Calculations with PBE in GPAW 26.7.0 search 11 crystals of space group P3m1 that contain sulfur for a band gap of 1.859 eV, within 0.070 eV. One candidate is calculated at a time. Before the calculations, all structures were relaxed with PBEsol. For all candidates, the mean atomic mass is known in advance. The values are as follows.

```
candidate   mean atomic mass (u)
Zn4CdS5                     53.4
CdCuS2                      60.0
Mg5Cd3S8                    44.7
Zn2HgTeS2                   87.2
MgCdHgS3                    72.2
Hg2SeS                     128.1
Hg2TeS                     140.2
MgZnSeS                     50.2
InCuSeS                     72.3
MgCd2SeS2                   65.4
Mg2Zn3CdS6                  45.8
```

Earlier results for crystals of space group P3m1 that contain sulfur show that those with a higher mean atomic mass mostly have a smaller band gap. This trend guided the choice of candidates. The first candidate is Hg2TeS. Its band gap is 0.000 eV. This lies below the target. A lower mean atomic mass is needed. MgCdHgS3 has 72.2 u and gives 0.793 eV. The result is too low. The next crystal, Mg5Cd3S8, has a lower mean atomic mass of 44.7 u. It yields 1.844 eV. This crystal is therefore the one sought.